### Screening crystals of space group Cm that contain carbon for a given value of bulk modulus

Which of 10 crystals of space group Cm that contain carbon has a bulk modulus of 77 GPa, within 6 GPa? The bulk modulus is calculated with PET-OMAD-S in UPET 0.3.1, one candidate at a time.

Earlier calculations give the following formation energy for each of the candidates.

| candidate | formation energy (eV/atom) |
|---|---|
| GeSnPb3C3 | 1.142 |
| Si4Ge2C | 0.173 |
| NbSi3Ge2C2 | 0.048 |
| Si10GeC | 0.122 |
| Ta4Nb2AsPC4 | -0.218 |
| Si7Ge2C | 0.105 |
| Si9GeC2 | 0.160 |
| Ge7Sn3C2 | 0.426 |
| Ti3Mo3C5 | -0.610 |
| TiTa4NbC6 | -0.753 |

Since earlier results for crystals of space group Cm that contain carbon show that those with a higher formation energy mostly have a lower bulk modulus, the formation energy of each candidate offered a guide to where its bulk modulus would lie. The search starts with Si9GeC2, which gives a bulk modulus of 107 GPa. This is above the target, and Ge7Sn3C2 is chosen next for its higher formation energy of 0.426 eV/atom. It yields 73 GPa. The search ends here, as this crystal is the one that was looked for.